Aim: among 10 crystals of space group P-3m1, find one with a longitudinal speed of sound of 3.066 km/s, within 0.200 km/s. Candidates are calculated one by one with PET-MAD-S 1.6 in UPET 0.3.1. The mean atomic mass is already known for each candidate:

```
candidate  mean atomic mass (u)
KTlBr2                      101
KTlI2                       124
SrHfB2C2                     52
AgAuSn2                     136
KTlCl2                       79
AlIn2F9                      36
CdPb2Se3                    127
Cd2PbSe2S                   104
K3Mg2CdF9                    30
TaNbN2                       75
```

Earlier results for crystals of space group P-3m1 show that a higher mean atomic mass mostly goes with a lower longitudinal speed of sound. This guides the choice of the next candidate. First candidate: SrHfB2C2, with a longitudinal speed of sound of 7.138 km/s. Since the value is above the target, CdPb2Se3 follows, with its higher mean atomic mass of 127 u. It gives 3.225 km/s. This crystal is the one sought. Search complete.